Searching over the biaxial strain in the (001) plane for a wanted volume per atom of MgZnF4 (Cmmm)

Here we search for the biaxial strain in the (001) plane that gives MgZnF4 (Cmmm) a volume per atom of 11.214 Å³, to within 0.010 Å³. The calculations are done with PET-OMAD-S, using UPET 0.3.1. To answer this, we work with a short list of settings: -2.25, -1.5, -0.75 and 0 %. No other settings can be used for the runs.

The first run, at 0 %, gives 11.321 Å³. The value so far is too high. We know that stretching a crystal usually gives it more volume, so the next setting should lie on the side this points to. We try −1.5 %, which gives 11.121 Å³. The last two runs define a straight line, and that line reaches the target near −0.80 %. The closest setting on offer is −0.75 %. It gives 11.218 Å³. Because this is within the tolerance, the search is finished after three runs.

To keep track of the steps, all runs are collected here in the order they were carried out.

| strain (%) | volume per atom (Å³) |
|---|---|
| 0 | 11.321 |
| −1.5 | 11.121 |
| −0.75 | 11.218 |